**Finding the strain along [001] under uniaxial stress that gives GaSb (zinc blende) a target volume per atom**

At what strain along [001] under uniaxial stress does GaSb (zinc blende) reach a volume per atom of 30.060 Å³, within 0.020 Å³? I worked it out with PW91 calculations in GPAW. Runs are only possible at 0, +1, +2 and +3 %, so I'll stick to those.

At 0 % the first calculation gives 29.820 Å³.

The result so far is too low, and stretching a crystal usually gives it more volume. That points to +2 %, and the run there gave 30.061 Å³. That is within the tolerance, so I stopped there.